Finding a crystal with a target effective electron mass among crystals that contain zirconium

This search asks which of 9 crystals that contain zirconium reaches an effective electron mass of 0.74 mₑ, with a tolerance of 0.02 mₑ. The calculations use LDA in Quantum ESPRESSO and treat the candidates one by one. For each candidate we also know the minimum direct gap from previous calculations. These values are collected in the following table.

```
candidate         minimum direct gap (eV)
ZrSiO4 (Pmmn)                        2.50
BaSrZr2O6 (Amm2)                     3.49
BaZr2PbO6 (Cmmm)                     3.34
ZrO2 (P4_2/nmc)                      4.08
BaZr2PbO6 (Pm)                       3.45
ZrGeO4 (P-4m2)                       1.19
Zr2GeO6 (Immm)                       1.00
ZrTiC2 (P6_3mc)                      0.51
ZrGe5N8 (R-3m)                       0.98
```

Earlier work on crystals that contain zirconium shows a trend that helps here, since a larger minimum direct gap tends to come with a larger effective electron mass. Following this trend, we can pick the next candidate more sensibly. We begin with BaZr2PbO6 (Pm), whose effective electron mass comes out as 0.69 mₑ. Since the result is too low, the next candidate should have a larger minimum direct gap. ZrO2, at 4.08 eV, gives 0.74 mₑ. This crystal therefore meets the target of 0.74 mₑ within the tolerance, and the search stops after two runs.